For Y2PF3 (Cmmm), we want the pressure that gives a volume per atom of 21.92 Å³ within 0.09 Å³. Calculations with r2SCAN in VASP settle this. Only the settings 0, 2, 4 and 6 GPa are available for runs.

Our first run is at 2 GPa. It yields 23.17 Å³. The value so far is too high. Since pressure lowers the volume per atom, the next run uses 6 GPa, which gives 21.98 Å³. That is within the tolerance, which ends the search after two runs.